Adjusting pressure to reach a target density in HCl (I4mm)

The question is: what pressure brings the density of HCl (I4mm) to 1.969 g/cm³, to within 0.020 g/cm³? The calculations use r2SCAN+D3(BJ) in VASP 6.6.1. The available settings are 0, 1, 2, 3 and 4 GPa. Values between them cannot be run.

At 0 GPa, the first run gives 1.583 g/cm³. The next run uses 2 GPa and gives 1.878 g/cm³. This choice follows from two facts: the value so far is too low, and pressure raises the density. The linear estimate from the last two runs is about 2.6 GPa. At 3 GPa, the nearest available setting, the result is 1.974 g/cm³. No further runs are needed, because this value is within the tolerance. In total, the search took three runs.